Searching crystals of space group Pmn2_1 for a wanted minimum direct gap

Using PBE+D3(BJ) in the unnamed plane-wave code, we calculate the minimum direct gap of 9 crystals of space group Pmn2_1, one at a time, until we find one at 1.65 eV within 0.04 eV.

From earlier calculations, we already know the volume per atom of each candidate. The table below lists these values.

```
candidate  volume per atom (Å³)
HgSO4                      13.2
W2TeS3                     19.2
CdS5                       27.8
WMoSe3S                    19.2
Mo2TeS3                    19.0
AgBiPCl                    23.2
SnO                        18.7
MgAu2SiS4                  20.8
CdSe5                      31.9
```

When choosing among crystals of space group Pmn2_1, it helps that a larger volume per atom has mostly gone with a smaller minimum direct gap in earlier results for such crystals. We let this guide the search. Our first calculation is for SnO, with a result of 1.90 eV. We are too high, which points to a crystal with a larger volume per atom. With 20.8 Å³, MgAu2SiS4 fits, and it gives 1.80 eV. A straight line through the last two results puts the target at a volume per atom of about 24.0 Å³. Of the candidates left, AgBiPCl comes nearest (23.2 Å³), and it gives 0.70 eV. After three runs, we have to stop here. The results and the search rule point to a volume per atom somewhere from 20.8 Å³ to 23.2 Å³, and no candidate we have not yet tried lies in that window. The nearest we came was MgAu2SiS4's value of 1.80 eV.